# Finding the right shear strain between [0001] and [11-20] for a target minimum direct gap of BaTiO3 (R3m)

We want to find the shear strain between [0001] and [11-20] at which BaTiO3 (R3m) has a minimum direct gap of 5.169 eV, to within 0.005 eV. The calculations use PBEsol0 in VASP 6.6.1. The geometries come from an earlier relaxation with PBE. Calculations can be done at 0, +1.5, +3 and +4.5 % and at no other settings.

A first run at 0 % comes out at 5.185 eV. We started at the edge of the range and landed too high. From here the search can only go one way, so we try +1.5 %. This gives 5.159 eV. So the search ends without a match. Between 0 % and +1.5 % the result crosses 5.169 eV, yet both results miss the tolerance. We report +1.5 %, which gives 5.159 eV, as the closest. A linear estimate puts the target at about +0.9 %.